# Finding the biaxial strain in the (0001) plane that gives GaFe3Bi (R-3m) a set in-plane stress

At which biaxial strain in the (0001) plane does the in-plane stress of GaFe3Bi (R-3m) come to 1.3 GPa, within 0.3 GPa? We find out with PET-OMat-S in UPET 0.3.1. Only a fixed set of settings is available: -1.6, -0.8, +0.8 and +1.6 %.

The search starts at -0.8 %, with a result of -1.6 GPa.

Here more stretching needs more tensile stress. Our result is too low, so +0.8 % is the sensible next step. It yields 1.4 GPa. We are within the tolerance now, and the search stops after two runs.